A worked example: the uniaxial stress of BaTiO3 (cubic perovskite) as a function of the strain along [111] under uniaxial stress

The task: find the strain along [111] under uniaxial stress at which BaTiO3 (cubic perovskite) has a uniaxial stress of −7.704 GPa, give or take 1.000 GPa. Calculations with LDA, run in SIESTA 5.4.2, will answer it. Keep in mind that runs can only be done at the following settings: -3, -1.5, +1.5 and +3 %.

As a first run, we take −1.5 %. This gives −5.153 GPa.

So far the value is too high. Since more stretching needs more tensile stress, the next setting should lie on the side this points to, so we try −3 %. It gives −10.758 GPa. No setting gives a result within the tolerance. The two neighbours −3 % and −1.5 % have results on either side of the target of −7.704 GPa, and −1.5 % is the closer of them with −5.153 GPa. A straight line between the two results would meet the target at about −2.2 %.